Searching crystals of space group Pmm2 that contain tantalum for a target Young's modulus

The aim is to find, among 11 crystals of space group Pmm2 that contain tantalum, one whose Young's modulus is 63.42 GPa within 7.00 GPa. Candidates are done one at a time, with SevenNet-l3i5 in SevenNet. For each candidate, the mean nearest-neighbour distance is already known from earlier calculations. The values follow.

```
candidate,mean nearest-neighbour distance (Å)
TaWMo2As2P2,2.487
Ta5NbHgSn,2.723
TaWMo2P4,2.453
TaNb3As2P2,2.587
Ti2TaMoSi4,2.599
Hf3Ta3Sb2,2.786
Cs2TaNbO6,2.141
TiTaW2Si4,2.586
ZrTaNb2N4,2.216
LuYZrTa,3.102
TaNb3Sb2As2,2.702
```

Among crystals of space group Pmm2 that contain tantalum, those with a larger mean nearest-neighbour distance mostly have a lower Young's modulus. Earlier results show this. The search uses it.

1. The search starts with TaNb3As2P2, whose Young's modulus is 218.51 GPa.
2. The value is too high. So the next pick is LuYZrTa, whose mean nearest-neighbour distance is larger, at 3.102 Å. It gives 61.88 GPa.

This crystal meets the target of 63.42 GPa. The search stops here.